The candidates are 13 crystals that contain carbon. The goal is an effective electron mass of 1.402 mₑ, within 0.100 mₑ. We calculate the effective electron mass of one candidate after another, with r2SCAN+D4 in the unnamed plane-wave code. Earlier calculations provide the minimum direct gap. The table shows it for each candidate.

| candidate | minimum direct gap (eV) |
|---|---|
| H4CSN2 (Pnma) | 3.8 |
| TeH8C13 (P2/c) | 2.4 |
| HgH4C3Br2N (P-1) | 3.0 |
| H3SeC4 (P2_1/c) | 2.6 |
| H3C4O (P2_1/c) | 3.0 |
| SeC2S2N2 (Pnma) | 2.6 |
| HgH4C3NCl2 (P-1) | 3.1 |
| HC5SIO (P2_1/c) | 1.2 |
| As2H2C9S2Cl2 (P-1) | 1.0 |
| H4CSN2 (P2_1/c) | 4.8 |
| LiH3CO3 (Pna2_1) | 5.9 |
| LiH3Se3C (Pna2_1) | 2.3 |
| H8SeC13 (P2/c) | 2.6 |

The rule for crystals that contain carbon is simple. A larger minimum direct gap mostly comes with a smaller effective electron mass. So minimum direct gap guides the search. The first candidate is LiH3Se3C. Its effective electron mass comes out as 4.458 mₑ. That is too high. So a crystal with a larger minimum direct gap is next: H4CSN2 (P2_1/c), with 4.8 eV. It gives 1.076 mₑ. Too low. Next is HgH4C3NCl2, whose minimum direct gap is smaller (3.1 eV). The result is 1.932 mₑ. A straight line through the last two results puts the target at a minimum direct gap of about 4.2 eV. Of those left, H4CSN2 (Pnma) comes nearest, with 3.8 eV. It gives 1.455 mₑ. This is the crystal we were looking for.